Aim: find which of 13 films with (11-20) faces has an electron affinity of 0.67 eV, within 0.10 eV. The electron affinity is calculated with revTPSS in VASP, one candidate at a time. The structures used here come from a relaxation with PBE. That step came first.

Table: band gap for each candidate, from earlier calculations.

| candidate | crystal structure | film | band gap (eV) |
|---|---|---|---|
| NaBiS2(11-20) | R-3m | 8.1 Å | 2.0 |
| Y2Al2SeO5(11-20) | – | 11 Å, Se at the surface | 2.8 |
| MgScGaO4(11-20) | R3m | 5.0 Å | 3.1 |
| CaMg2BiAs(11-20) | – | 10 Å, As at the surface | 0.8 |
| Mg2SeS(11-20) | P3m1 | 10.4 Å | 3.3 |
| BaSrF4(11-20) | R-3m | 6.4 Å | 5.4 |
| InN(11-20) | wurtzite | 9.0 Å | 0.4 |
| Li4SeS(11-20) | R-3m | 10.4 Å | 3.4 |
| AlN(11-20) | – | 8 Å, Al at the surface | 2.8 |
| SiGe(11-20) | P-3m1 | 11.9 Å, H-capped | 1.0 |
| InAlSb2(11-20) | R3m | 9.1 Å | 0.9 |
| MgSnN2(11-20) | P3m1 | 8.6 Å | 0.3 |
| SnPbTeS(11-20) | R3m | 8.8 Å | 1.0 |

Earlier data on films with (11-20) faces: band gap and electron affinity mostly move in opposite directions. So a larger band gap points to a smaller electron affinity. This guides the selection.

The first candidate, Y2Al2SeO5(11-20), gives 4.31 eV. The result is too high. Next is a crystal with a larger band gap: Li4SeS(11-20), with 3.4 eV. It gives 1.96 eV. The last result is too high, so the search moves to a larger band gap. BaSrF4(11-20) (5.4 eV) gives 0.74 eV. With 0.74 eV, BaSrF4(11-20) meets the target. The search ends after three runs.